Using WC in GPAW, we calculate the effective electron mass of one candidate after another from 13 crystals that contain indium until one comes within 0.010 mₑ of 0.327 mₑ. The crystal structures had been relaxed beforehand with another method, PBEsol.

Previous calculations provide the minimum direct gap of each candidate, and the table below gathers them together.

```
candidate   structure  minimum direct gap (eV)
ScInO3           C2/m                      3.0
YInO3             R32                      2.8
ScInO3            R32                      3.1
Ga2InAs2P       I-4m2                      0.4
AlInO3            R32                      2.8
ScInO3       P6_3/mmc                      2.3
AlGaInP3         P3m1                      1.1
LiIn3P2Te2      P-4m2                      0.7
AlGaIn2O6       P-6m2                      2.1
AlGaInAs3        Imm2                      0.4
AlGa2InO6          R3                      2.8
Ba2InSbS5      Cmc2_1                      1.7
ScInO3            R3c                      2.8
```

Since earlier results for crystals that contain indium show the effective electron mass mostly to be larger when the minimum direct gap is larger, the candidates are chosen with this in mind.

1. The first candidate is Ba2InSbS5, whose effective electron mass comes out as 0.272 mₑ.
2. That is too low, so the next candidate is a crystal with a larger minimum direct gap: AlGaIn2O6, whose minimum direct gap is 2.1 eV. It gives 0.233 mₑ.
3. The result for AlGaIn2O6 moved away from the target, against the rule of thumb, so minimum direct gap is not all that counts. The search goes on. As the result lies below the target, the next choice is YInO3, with a larger minimum direct gap of 2.8 eV. It gives 0.324 mₑ.

This crystal meets the requirement, and the search is complete.